Which biaxial strain in the (001) plane gives Al2CoO4 (spinel) a minimum optical phonon frequency of 186.6 cm⁻¹, to within 0.9 cm⁻¹? This is determined by calculations with rigid-ion Morse in LAMMPS 22 Jul 2025. Only the settings 0, +1.2, +2.4 and +3.6 % are available for runs.

The search begins at 0 %, which gives 192.9 cm⁻¹. Because the first run sat at the edge of the range and its value was too high, the search can only move in one direction. +1.2 % is next and yields 186.8 cm⁻¹. That meets the target of 186.6 cm⁻¹. Search complete.